For H2SeO3 (P1), which pressure gives a mean nearest-neighbour distance of 1.2078 Å, within 0.0010 Å? Each run is a PET-MAD-S 1.6+D3(BJ) calculation in UPET 0.3.1. Runs can be made only at 0, 2, 4 and 6 GPa. Settings in between cannot be run.

At 0 GPa, the first run gives 1.2101 Å.

Because pressure usually brings the atoms closer together and the current value is too high, the next setting to try is 4 GPa. This yields 1.2011 Å.

The target lies between the results at 0 GPa and 4 GPa. The next run is at 2 GPa, between them. It gives 1.2049 Å.

No setting reaches 1.2078 Å within the tolerance. The two neighbouring settings 0 GPa and 2 GPa give results on either side of it. Of these, 0 GPa is closer, with 1.2101 Å. Drawing a straight line between the results gives roughly 0.9 GPa.